We want to find the biaxial strain in the (111) plane that brings the mean nearest-neighbour distance of VNiSi (half-Heusler) to 2.3626 Å, within 0.0020 Å. The mean nearest-neighbour distance is calculated with MACE-MPA-0, using MACE. The available settings are limited to 0, +1.5, +3 and +4.5 %, and no runs are possible between or beyond them.

The first run, at 0 %, gives 2.3732 Å. The starting setting sat at the edge of what is available, and the value it produced is too high. That leaves only settings on one side. Running +3 % next gives 2.3514 Å. Drawing a straight line through the last two results gives about +1.5 % for the target. The closest setting that can be run is +1.5 %. It gives 2.3618 Å. With this result inside the tolerance, the search for 2.3626 Å is complete after three runs.